The question here is at which biaxial strain in the (001) plane the mean nearest-neighbour distance of Zn7HgSe4S4 (Pm) reaches 2.4012 Å, within 0.0010 Å, and we answer it with Stillinger-Weber calculations in LAMMPS. We're limited here, because the only settings available for a run are -1, 0, +1 and +2 %.

The first run is at +2 %, and it comes out at 2.4061 Å. What we have so far is too high. Physics helps here: stretching a crystal usually moves its atoms apart. Following that, the next setting is 0 %, and it gives 2.3947 Å. Following a straight line through the last two results lands us near +1.1 %. Running at the closest setting, +1 %, we get 2.4011 Å. That result is within the tolerance, and the search ends.